**Dependence of the density of CuPd (CsCl type) on pressure**

At which pressure does CuPd (CsCl type) reach a density of 11.2 g/cm³, within 0.1 g/cm³? This is determined by calculations with r2SCAN in GPAW. No runs are provided outside the set 0, 3, 6 and 12 GPa.

A first calculation at 0 GPa gives 10.6 g/cm³. 6 GPa is chosen next. The value so far is too low, and pressure raises the density. The run with 6 GPa gives 10.9 g/cm³.

A linear estimate based on the last two runs gives 12.0 GPa. The closest available setting is 12 GPa. It yields 11.2 g/cm³. This value meets the target within the tolerance, and the search is finished after three runs.